On the choice of pressure that gives Nd2TiZnO6 (P4/mmm) a desired mean nearest-neighbour distance

This section follows a search for the pressure that gives Nd2TiZnO6 (P4/mmm) a mean nearest-neighbour distance of 2.028 Å, within 0.002 Å, the mean nearest-neighbour distance being calculated with rigid-ion Morse in LAMMPS 22 Jul 2025. It should be kept in mind that the available settings are restricted to 0, 5, 10 and 15 GPa, and no calculation can be performed between or beyond them.

At 0 GPa, the starting point, the result is 2.064 Å. It is known that pressure usually brings the atoms closer together. With the current value too high, this fixes the side on which the search must continue, and the run with 5 GPa returned 2.045 Å. A straight line through the last two runs reaches the target at about 9.5 GPa. The nearest available setting is 10 GPa, which gives 2.029 Å. This meets the target 2.028 Å within the tolerance, which concludes the search after three runs.